Identifying a crystal with a chosen band gap among crystals that contain oxygen

Which of 13 crystals that contain oxygen has a band gap of 3.774 eV, within 0.200 eV? We calculate the band gap one candidate at a time with HSEsol in VASP. The crystal structures were relaxed beforehand with PBE. Known values of mean atomic mass for the candidates are as follows.

| candidate | structure | mean atomic mass (u) |
|---|---|---|
| ZrTi3O8 | C222 | 30 |
| CeO2 | fluorite | 57 |
| ScBi3O6 | P-3m1 | 77 |
| BaCr2Bi2O | P4/mmm | 113 |
| SnSiO4 | P2_1 | 35 |
| Sr2VBiO6 | I4/m | 53 |
| SnO2 | P3_221 | 50 |
| NaH6SeO6F | R3 | 15 |
| MgSc6HfO12 | C2 | 33 |
| AlInAg2O4 | P1 | 53 |
| ZrHfSn2Pb4O12 | Amm2 | 76 |
| BaCo2Bi2O | P4/mmm | 115 |
| BaTi2SnO6 | Pmm2 | 45 |

Among crystals that contain oxygen, previous calculations indicate that those with a higher mean atomic mass tend to have a smaller band gap. The search uses this trend. We start with CeO2, which gives 3.425 eV. Since the value lies below the target, we choose Sr2VBiO6, a crystal with a lower mean atomic mass (53 u). It returns 1.768 eV. The result for Sr2VBiO6 moved away from the target, against the rule of thumb, so mean atomic mass does not account for everything. Since the value lies below the target, we choose ZrTi3O8, a crystal with a lower mean atomic mass (30 u). It returns 3.678 eV. The search concludes with this crystal, which matches the target.